The question was which of 11 phosphorus-doped crystals had a substitution energy of 1.5 eV, within 0.2 eV. The substitution energy was calculated for one candidate at a time with PBEsol in the unnamed code. Earlier calculations had provided the change in volume per atom for every candidate. These values are given in the following table.

| candidate | crystal structure | defect | change in volume (%) |
|---|---|---|---|
| Si5Ge6Pb | P3m1 | P-doped, cell of 36 atoms | -0.3 |
| Si3Ge3SnC | Pmm2 | P-doped, cell of 32 atoms | 3.4 |
| V5S4 | I4/m | P-doped, cell of 27 atoms | 0.2 |
| SrCaRu2O6 | Amm2 | P-doped, cell of 30 atoms | 4.8 |
| VSiC2 | P3m1 | P-doped, cell of 48 atoms | -0.4 |
| RuB2 | Pmmn | P-doped, cell of 24 atoms | 3.7 |
| CoPtO2 | R-3m | P-doped, cell of 28 atoms | 3.3 |
| ScB2 | P6/mmm | P-doped, cell of 24 atoms | 2.5 |
| SnO2 | Pbcn | P-doped, cell of 24 atoms | 7.8 |
| Mg2ZnCdO4 | P3m1 | P-doped, cell of 32 atoms | 3.2 |
| Nb3Te | Pm-3n | P-doped, cell of 32 atoms | -1.5 |

The choice was guided by earlier results for phosphorus-doped crystals, in which a larger change in volume per atom mostly went with a higher substitution energy.

Starting with P-doped Si3Ge3SnC, the substitution energy was found to be -1.8 eV. As the result lay below the target, P-doped SrCaRu2O6 was taken next for its larger change in volume per atom of 4.8 %, and it gave 5.0 eV. From the last two results, a straight line suggested a change in volume per atom of about 4.1 %. Among those left, P-doped RuB2 was nearest at 3.7 %, and its result was 1.4 eV. The search therefore ended with this crystal, which came within the tolerance of the target.